Finding the right biaxial strain in the (010) plane for a chosen density in BaSrRu2O6 (Imm2)

We look for the biaxial strain in the (010) plane that gives BaSrRu2O6 (Imm2) a density of 6.695 g/cm³, within 0.006 g/cm³. Each run is a MACE-MPA-0 calculation in MACE 0.3.16. Runs were possible at a fixed set of settings only. These were -1, -0.5, 0, +0.5 and +1 %.

A first calculation at −0.5 % gives 6.708 g/cm³.

It is known that stretching a crystal usually lowers its density. With the value too high, the search turns to 0 %. The result there is 6.677 g/cm³.

No setting hits the target. −0.5 % and 0 % sit next to each other, and their results bracket 6.695 g/cm³. Both miss by more than the tolerance allows. −0.5 % comes closest, at 6.708 g/cm³. Drawing a straight line between them puts the target near −0.29 %.